# Crystals of space group R3m: looking for a chosen density

The question now is which of 11 crystals of space group R3m has a density of 9.7 g/cm³, to within 0.2 g/cm³. I calculate the density with LDA in SIESTA, one candidate at a time. Each candidate comes with a known mean atomic mass, given in this table.

| candidate | mean atomic mass (u) |
|---|---|
| BiSbTeSe2 | 123.3 |
| CdZnS2 | 60.5 |
| SiPbP2 | 74.3 |
| MoAsI | 99.3 |
| SnPbAs2 | 118.9 |
| Al3Ga2Sb4P | 73.8 |
| InAlSb2 | 96.3 |
| Si7Ge | 33.7 |
| Zr2BrN2Cl | 54.3 |
| MnZnTe2 | 93.9 |
| TiTaW5Mo | 155.5 |

I rely on a pattern seen earlier for crystals of space group R3m: those with a higher mean atomic mass mostly show a higher density. My first choice is SnPbAs2, with a result of 6.1 g/cm³. The result is too low. The next candidate should have a higher mean atomic mass, so I take TiTaW5Mo, with 155.5 u, and obtain 16.7 g/cm³. From a linear estimate based on the last two results, the target should lie near a mean atomic mass of 131.3 u. The closest remaining candidate is BiSbTeSe2 (123.3 u). It gives 7.2 g/cm³. So the search finds nothing. My results, read together with the rule behind the search, put the wanted mean atomic mass between 123.3 u and 155.5 u, yet I have no untried candidate in that range. For reference, the closest value was the one for BiSbTeSe2, 7.2 g/cm³.